Among 11 crystals that contain gallium, a crystal with a formation energy of -2.5400 eV/atom, within 0.0700 eV/atom, is sought. Calculations with PBEsol in the unnamed code are carried out for one candidate after another. For each candidate, the volume per atom had already been calculated. These values are collected in the table below.

```
candidate,structure,volume per atom (Å³)
GaIn3P4,Pm-3m,19.456
LaMgGa,P-62m,24.672
ScGa2Cu3O6,C2/m,11.444
Ga3In3Sb2As2P2,Pmn2_1,26.327
GaIn3Sb4,Pmm2,33.056
Ga3SbAsP,Cm,23.520
Ga3B2Sb5,R3m,24.026
AlGa2InAsP3,Cm,22.010
La2GaFeO6,P4/mmm,11.253
Ga2InBi2P,P3m1,29.470
LaZnGaPt,R3m,20.865
```

For crystals that contain gallium, earlier results indicate that the volume per atom and the formation energy mostly rise together. Candidates were therefore chosen on this basis.

ScGa2Cu3O6 is calculated first. A formation energy of -1.6951 eV/atom is obtained. Since the value is too high, a candidate with a smaller volume per atom is chosen. La2GaFeO6 (11.253 Å³) gives -2.5780 eV/atom. The target of -2.5400 eV/atom is matched within the tolerance by this crystal, and the search was closed after two runs.